## Matching a target volume per atom in AlGa3O6 (Cm) by varying the strain along [100] under uniaxial stress

The volume per atom of AlGa3O6 (Cm) is to be brought to 10.277 Å³, within 0.007 Å³. The required strain along [100] under uniaxial stress is found by runs with PBEsol, done in VASP. Calculations can be carried out at 0, +1.2, +2.4 and +3.6 %, and at no other settings.

A first run at 0 % gives 10.233 Å³. The present value is too low. The side to search is set by a known relation: stretching a crystal usually gives it more volume. Accordingly +1.2 % is used. It yields 10.281 Å³. The tolerance is met, so no further runs are needed.